## How the share of Se replaced by S sets the lattice parameter a of Cu2HgSnSe4 (I-42m)

To find the share of Se replaced by S for which the lattice parameter a of Cu2HgSnSe4 (I-42m) equals 5.547 Å within 0.010 Å, we run a series of SOGGA calculations in VASP 6.6.1. The choice is restricted to the settings 0, 25, 50, 75 and 100 %, since runs are possible at these values only.

The search begins at 0 %, with a result of 5.800 Å. With the first run already at an end of the range and its value too high, there was just one direction left to go. Moving that way to 50 % gave 5.648 Å. From a linear estimate based on the last two runs, the target lies at about 83 %. Running at 75 %, the nearest available setting, yields 5.582 Å. A linear estimate from the last two results puts the target near 88 %. We therefore run at 100 %, the closest available setting, and obtain 5.516 Å. No available setting works here. The neighbouring settings 75 % and 100 % bracket the target of 5.547 Å, yet both miss it by more than the tolerance. The closest result comes from 100 %, at 5.516 Å. Drawing a straight line between the two results puts the target at roughly 88 %.